The question is at which biaxial strain in the (001) plane the strain normal to the plane of In3AsP2 (Pmm2) reaches 1.193 %, within 0.200 %. I answer it with PBEsol calculations in VASP. I can run the calculations at -2, -1, +1 and +2 % and at no other settings.

The first result, at +2 %, is -2.262 %.
At this point the result is too low, and a crystal that is stretched in a plane usually gets thinner across it. That points to -1 %, and the run there gives 1.108 %.
That result is close enough to 1.193 %, and the search ends after two runs.